# Screening of crystals that contain lead for a target band gap

Among 12 crystals that contain lead, a crystal with a band gap of 2.2 eV ± 0.1 eV is sought. Candidates are calculated one by one with MS2 in VASP. Lattice parameters and atomic positions come from an earlier relaxation with PBEsol.

Each candidate is listed with its mean atomic mass, which is already known.

<table>
<tr><th>candidate</th><th>mean atomic mass (u)</th></tr>
<tr><td>K2PbO3 (Cmcm)</td><td>55.57</td></tr>
<tr><td>Si4PbC5 (I-4)</td><td>37.96</td></tr>
<tr><td>Hg3Pb3TeSe2S3 (P31m)</td><td>133.76</td></tr>
<tr><td>SnPbF4 (R-3m)</td><td>66.98</td></tr>
<tr><td>SrPbNF (R3m)</td><td>81.96</td></tr>
<tr><td>PbS2 (I4/mcm)</td><td>90.44</td></tr>
<tr><td>CdPbTe2 (Imma)</td><td>143.70</td></tr>
<tr><td>LaNbPb2S3O3 (Pmm2)</td><td>79.04</td></tr>
<tr><td>BaSr2Sn4PbO12 (P4/mmm)</td><td>59.33</td></tr>
<tr><td>BaTi2PbO6 (Amm2)</td><td>53.63</td></tr>
<tr><td>CdPbS2 (Cm)</td><td>95.93</td></tr>
<tr><td>HfPbO3 (cubic perovskite)</td><td>86.74</td></tr>
</table>

The selection uses a trend seen in earlier results for crystals that contain lead: a higher mean atomic mass mostly comes with a smaller band gap.

1. Run 1: BaSr2Sn4PbO12, band gap 1.7 eV.
2. The result is too low. Si4PbC5, with a lower mean atomic mass of 37.96 u, follows and gives 2.2 eV.

With a deviation from 2.2 eV inside the tolerance, this crystal is the one sought.